# Finding the share of S replaced by Se that gives Ta3S4 (C2/m) a chosen lattice parameter b

The aim here is to find the share of S replaced by Se at which Ta3S4 (C2/m) has a lattice parameter b of 3.24 Å, within 0.01 Å. The lattice parameter b was calculated with PBE in the unnamed code. Runs could be performed only at 0, 25, 50, 75 and 100 %.

The first run, at 25 %, gives 3.30 Å. Because the value is too high and one run gives no direction, we made a second run at 75 %. This yields 3.32 Å. The change was in the wrong direction, so we tried 0 %, on the opposite side. This gives 3.24 Å. This is within the tolerance of the target, and the search ends here.